Finding a crystal with the right effective hole mass among crystals of two elements

Let's find a crystal among 12 crystals of two elements whose effective hole mass is 1.15 mₑ, within 0.04 mₑ. We run GPAW with GLLB-SC on one candidate at a time. One thing to keep in mind is that the structures were relaxed with HSE06 before these calculations were done.

Here is the minimum direct gap for each candidate, known from earlier calculations:

```
candidate    structure  minimum direct gap (eV)
ZnS             P6_3mc                      3.6
Nb2O5             C2/m                      5.3
BaO          rock salt                      4.6
ZnTe            P6_422                      0.7
BeO           P4_2/mnm                     11.1
BeSe       zinc blende                      6.0
Al2O3             R-3c                      9.8
SiC             P6_3mc                      4.7
MgSe       zinc blende                      5.0
CdP2            Pna2_1                      2.7
ZnTe          wurtzite                      1.9
ZnTe       zinc blende                      1.9
```

For crystals of two elements, earlier results suggest that a larger minimum direct gap mostly goes with a larger effective hole mass. That tells us which candidate to try. We begin with SiC. The calculation gives 0.61 mₑ. With the value below the target, BeSe is tried next for its larger minimum direct gap of 6.0 eV. The result is 0.39 mₑ. That went the wrong way: BeSe took us away from the target. The minimum direct gap is only a rough guide. As the result falls short of the target, Al2O3, with a larger minimum direct gap of 9.8 eV, is calculated next and gives 1.15 mₑ. This is the crystal we were looking for, so the search ends here.